Tuning the volume per atom of Pt6Si2Ge (P31m) by biaxial strain in the (0001) plane

We search for the biaxial strain in the (0001) plane that brings the volume per atom of Pt6Si2Ge (P31m) to 15.104 Å³ ± 0.006 Å³, using r2SCAN+rVV10 in VASP. Calculations are available only at 0, +0.75, +1.5 and +2.25 %.

The first run, at 0 %, gives 15.008 Å³. The search moves to +1.5 %, because the value is too low and stretching a crystal usually gives it more volume. The result there is 15.103 Å³. With the result this close to 15.104 Å³, within the tolerance, no further runs are needed. The search took two runs.